# Screening crystals of space group P3m1 that contain platinum for a given transverse speed of sound

We now ask which of 12 crystals of space group P3m1 that contain platinum has a transverse speed of sound of 3.226 km/s, within 0.050 km/s. The transverse speed of sound is calculated with PET-OMat-S in UPET, one candidate at a time.

For every candidate the mean atomic mass is known in advance, as listed below.

\begin{tabular}{lr}
\hline
candidate & mean atomic mass (u) \\
\hline
NiPtGe & 109 \\
NiCu3Pt & 89 \\
Cu3AgPt2 & 115 \\
Ni2AuPtSi2 & 94 \\
MnFeCo9Pt & 70 \\
Ni5Pt3Si4 & 83 \\
CoNi4Cu2Pt & 77 \\
NiPtIr2 & 160 \\
MnFeNi9Pt & 70 \\
CuPtIr & 150 \\
MnCoPt2 & 126 \\
Al3NiPt & 67 \\
\hline
\end{tabular}

Earlier results for crystals of space group P3m1 that contain platinum show that those with a higher mean atomic mass mostly have a lower transverse speed of sound. We use this to guide the choice of candidates.

We start the search with Ni2AuPtSi2 and obtain 1.970 km/s. We are below the target, and a crystal with a lower mean atomic mass comes next: Al3NiPt, at 67 u. Its result is 3.217 km/s. This crystal is the one we were looking for, so the search ends here.